Which of 11 indium vacancies has a defect formation energy of 2.03 eV, within 0.08 eV? The defect formation energy is calculated for one candidate at a time with SevenNet-0+D3(BJ) in SevenNet 0.13.0. Known outward shifts of the neighbours from earlier calculations, one per candidate:

```
candidate	crystal structure	defect	mean outward shift of neighbours (Å)
GaIn3Se2S2	P3m1	In vacancy (next to 1 In and 3 Se), cell of 31 atoms	-0.735
Ga2In2SeS3	P3m1	In vacancy (next to 1 Ga and 3 S), cell of 31 atoms	-0.471
AlInO3	R32	In vacancy, cell of 39 atoms	0.108
In2SeS	P-6m2	In vacancy (next to 1 In and 3 S), cell of 31 atoms	-0.007
GaInSeS	P3m1	In vacancy (next to 1 In and 3 S), cell of 47 atoms	-0.774
GaInS3	R32	In vacancy, cell of 29 atoms	0.090
ZnIn2S4	spinel	In vacancy, cell of 27 atoms	-0.140
Al3In2As5	Imm2	In vacancy, cell of 29 atoms	-0.401
InAs	zinc blende	In vacancy, cell of 31 atoms	-0.393
InSe	P-6m2	In vacancy (site 2 of 2), cell of 31 atoms	-0.742
Al2GaIn2P5	Pm	In vacancy (site 4 of 4), cell of 39 atoms	-0.386
```

In earlier results on indium vacancies, the defect formation energy was mostly higher for those with a larger outward shift of the neighbours. This trend guides the choice.

The In vacancy in Al2GaIn2P5 is calculated first and gives 2.78 eV. The last result is above the target, so the In vacancy in Ga2In2SeS3 follows, whose outward shift of the neighbours of -0.471 Å is smaller. It yields 2.22 eV. Since the value exceeds the target, we pick the In vacancy in InSe, with a smaller outward shift of the neighbours of -0.742 Å. Its result is 1.88 eV. Since the value falls short of the target, we pick the In vacancy in GaIn3Se2S2, with a larger outward shift of the neighbours of -0.735 Å. Its result is 1.99 eV. This crystal is the match, and the search concludes.